Our question: at what pressure does the lattice parameter a of InCuC2O6 (R-3) reach 4.7607 Å, within 0.0020 Å? We answer it with r2SCAN calculations in the unnamed plane-wave code. We can only run the calculation at a fixed set of settings. These are 0, 1.5, 3 and 4.5 GPa.

Run one, at 0 GPa, gives 4.7945 Å. We are too high at the moment. Recall that pressure usually shortens the lattice parameters. This points us to 3 GPa, which gives 4.7697 Å.

Fit a straight line to the last two points. The target falls at roughly 4.1 GPa. So we run at 4.5 GPa, the nearest setting. We get 4.7599 Å. This is within the tolerance, and the search ends. In total we made three runs.